### Dependence of the band gap of ZrHfTi2S8 (Pm) on biaxial strain in the (001) plane, with a search for a set value

At which biaxial strain in the (001) plane the band gap of ZrHfTi2S8 (Pm) reaches 0.28 eV, within 0.01 eV, is determined below by a series of PBEsol calculations in the unnamed code. The available runs are restricted to the settings -3.6, -2.4, -1.2 and 0 %.

The first run, at 0 %, gives 0.42 eV. Because the initial run was made at the extreme setting and its value was too high, the search could continue in one direction only. At −1.2 % the value is 0.36 eV. A linear estimate from the last two runs places the target near −2.8 %. The closest setting available, −2.4 %, yields 0.31 eV. From the last two runs, a linear estimate puts the target at approximately −3.1 %. The next run is therefore at −3.6 %, the nearest setting available, and gives 0.27 eV. This meets the target: at −3.6 %, the result is 0.27 eV.